Finding the biaxial strain in its plane that gives GaInSe2 (single layer) a chosen minimum direct gap

My aim was to find the biaxial strain in its plane for which the minimum direct gap of GaInSe2 (single layer) comes to 1.48 eV with an accuracy of 0.01 eV. I did this with PBEsol in GPAW. The settings available to me were -0.75, 0, +0.75 and +1.5 %, and no others.

The first calculation was at +0.75 %, and the result was 1.63 eV. The first result was too high. To see which direction would bring it down, I also calculated at -0.75 % and got 1.73 eV. To correct the wrong direction of the last step, I ran +1.5 % next and obtained 1.49 eV. Since this lies within the tolerance, I took it as the final result and stopped.